# Adjustment of the density of states near the Fermi level of TiCu (WC type) by pressure

The question addressed here is what pressure gives TiCu (WC type) a density of states near the Fermi level of 1.088 states/eV per atom, within 0.004 states/eV per atom. It is answered by a sequence of LDA calculations in CP2K. All structures used here were previously relaxed with r2SCAN. Calculations are available only at the following settings: 0, 1.5, 3 and 4.5 GPa.

At 0 GPa, the initial calculation yields 1.167 states/eV per atom. At the extreme setting used first, the value was too high. This leaves only the settings on one side to be tried. The run at 3 GPa gives 1.111 states/eV per atom. Linear estimation from the two latest results suggests a setting of about 4.2 GPa. The nearest one available, 4.5 GPa, returns 1.086 states/eV per atom. This value meets the target of 1.088 states/eV per atom within the tolerance, which concludes the search.